The biaxial strain in the (001) plane required for a given maximum zone-centre phonon frequency without LO shift of Si4GeC3 (P-43m)

This entry determines the biaxial strain in the (001) plane at which Si4GeC3 (P-43m) attains a maximum zone-centre phonon frequency without LO shift of 661 cm⁻¹, within a tolerance of 2 cm⁻¹. The calculations use PBEsol and were run in the unnamed code. The available settings are restricted to -1.6, -0.8, 0, +0.8 and +1.6 %, and no intermediate values can be computed.

The initial run is made at 0 %. It gives 650 cm⁻¹. This is too low. Since a single run does not show in which direction to proceed, a second run is made at +0.8 %. It gives 646 cm⁻¹. Drawing a straight line through the two most recent results, one expects the target at roughly -2.20 %. At -1.6 %, the nearest setting to this, the value is 672 cm⁻¹. A linear estimate from the last two results places the target near -0.58 %. The run is therefore made at -0.8 %, the closest setting available, and yields 661 cm⁻¹. This value lies within the tolerance, so no further runs are needed.

The runs described above are listed below in the order in which they were carried out.

<table>
<tr><th>strain (%)</th><th>max. phonon at Γ, no LO shift (cm⁻¹)</th></tr>
<tr><td>0</td><td>650</td></tr>
<tr><td>0.8</td><td>646</td></tr>
<tr><td>-1.6</td><td>672</td></tr>
<tr><td>-0.8</td><td>661</td></tr>
</table>